This entry records a search for the biaxial strain in the (0001) plane at which HgPbTe2 (R3m) attains a minimum direct gap of 0.768 eV to within 0.004 eV, using LDA in SIESTA 5.4.2. The crystal structures used here had been relaxed beforehand with r2SCAN+D3(BJ). Calculations for this entry are available only at 0, +1.2, +2.4 and +3.6 %.

The opening run is made at 0 % and comes out at 0.842 eV.

Too high at the extreme setting, so the next run moves inward. At +1.2 % the result is 0.811 eV.

A linear estimate from the last two results puts the target near +2.9 %, so the next run is at +2.4 %, the closest setting available, and gives 0.769 eV.

With this the result falls inside the tolerance, so no further runs are needed.